We want to find the strain along [0001] under uniaxial stress at which MoP (WC type) has a Fermi velocity of 6.025 ×10⁵ m/s, allowing a tolerance of 0.010 ×10⁵ m/s. The calculations use optB88-vdW in SIESTA 5.4.2. The available settings for this search are -0.8, 0, +0.8 and +1.6 %, so the answer has to be taken from these alone.

At 0 %, the starting point, the result is 5.897 ×10⁵ m/s. That result is too low. To see which direction raises it, a second run is made at +0.8 %, giving 5.979 ×10⁵ m/s.

A straight line through the last two runs reaches the target at about +1.25 %. The nearest available setting is +1.6 %, which gives 6.032 ×10⁵ m/s. The search is therefore complete after three runs.